The question here is at which strain along [110] under uniaxial stress the density of Fe2CoNi (P4mm) reaches 8.62 g/cm³, within 0.01 g/cm³. Calculations with PBEsol in VASP are used to answer it. Only the settings 0, +1.5, +3 and +4.5 % were available for the runs.

With 0 % as the first setting, the result is 8.68 g/cm³.

It is known that stretching a crystal usually lowers its density. With the present value too high, the next run therefore uses +1.5 %, which yields 8.63 g/cm³. This is within the tolerance, so the search ends here.